The pressure at which H5SeC9ClO (P-1) reaches a target band gap

Runs with r2SCAN+D3(BJ) in the unnamed plane-wave code are used to find the pressure at which H5SeC9ClO (P-1) has a band gap of 1.081 eV, to within 0.010 eV. Calculations are available only at the following settings: 0, 1, 2 and 4 GPa.

A first calculation at 1 GPa gives 1.214 eV.
This is too high, and one run does not show which way to move, so a second run is made at 4 GPa. It gives 1.075 eV.
The result agrees with the target of 1.081 eV within the tolerance, so the search stops here.
Between the runs, interpolation puts exactly 1.081 eV at about 3.87 GPa.